For Ba2TaRuO6 (P4/mmm), the biaxial strain in the (001) plane is sought at which the volume per atom comes to 14.17 Å³, with a tolerance of 0.03 Å³. The runs are PET-OMat-S calculations performed in UPET 0.3.1. Only the settings 0, +1, +2 and +3 % are accessible to the calculations.

The first run, at +3 %, gives 14.39 Å³.

The current value is too high. It is known that stretching a crystal usually gives it more volume. The search therefore moves to +1 %, which yields 13.97 Å³.

The straight line through the two most recent results meets the target at roughly +2.0 %. At +2 %, the nearest setting that can be used, the calculation gives 14.18 Å³.

Since this is within the tolerance, the search terminates here, having required three runs.